# Finding the pressure that gives TaAl2 (P6_222) a target volume per atom

This section searches for the pressure at which TaAl2 (P6_222) has a volume per atom of 16.0 Å³, within 0.1 Å³. The runs use PBEsol in the unnamed plane-wave code. No values are stored for settings other than 0, 4, 8, 12 and 16 GPa.

The first run, at 0 GPa, gives 16.5 Å³. So far the result is too high, and pressure lowers the volume per atom. This points to 4 GPa as the next setting. It gives 16.0 Å³. Since this lies within the tolerance of the target, no further runs are needed.